### Finding a crystal with a given maximum zone-centre phonon frequency without LO shift among crystals of four elements

We seek, among 13 crystals of four elements, a crystal with a maximum zone-centre phonon frequency without LO shift of 789.87 cm⁻¹. A deviation of 20.00 cm⁻¹ is accepted. Each candidate is calculated separately with SevenNet-l3i5, using SevenNet.

Each candidate is listed with its mean atomic mass, which is known beforehand.

| candidate | structure | mean atomic mass (u) |
|---|---|---|
| Mg2SiSnN4 | C2 | 31.4 |
| LuYZrTa | Pmm2 | 134.0 |
| Ni3PtSiGe3 | Pm | 77.1 |
| NbPb2BiO6 | P4/mmm | 81.2 |
| ZrZn2GeO6 | R3 | 39.1 |
| CoPdBiAs | Pmm2 | 112.3 |
| HfTi2WO8 | Imm2 | 48.8 |
| Ca2ZrTeO6 | C2/m | 39.5 |
| MnFeNi3Pd3 | P-4m2 | 75.8 |
| TaSi3Ge2C2 | Pm | 54.3 |
| TiNbPb2O6 | R3m | 65.1 |
| Zr2Hf2TiS10 | R-3m | 60.5 |
| LaTa2CuO7 | I-4m2 | 61.5 |

Earlier results for crystals of four elements show a pattern. Those with a higher mean atomic mass mostly have a lower maximum zone-centre phonon frequency without LO shift. This guides the choice of candidates.

We begin with Ca2ZrTeO6. The result is 659.64 cm⁻¹. The result lies below the target. We therefore turn to a crystal with a lower mean atomic mass: Mg2SiSnN4, at 31.4 u. Its value is 779.54 cm⁻¹. This is the crystal we were looking for.